At what strain along [11-20] under uniaxial stress does AlBPN (P-6m2) have a mean nearest-neighbour distance of 1.7826 Å, to within 0.0020 Å? I find out with calculations in GPAW, using LDA. Calculations can be done at -4.5, -3, -1.5 and 0 % and at no other settings.

The run at 0 % comes first and gives 1.8143 Å.

With the value too high at this point, I use the fact that stretching a crystal usually moves its atoms apart. Accordingly I run -3 % next, which gives 1.7929 Å.

A straight line through the last two runs reaches the target at about -4.4 %. The nearest setting available is -4.5 %, which gives 1.7832 Å.

With this value inside the tolerance, the search is complete after three runs.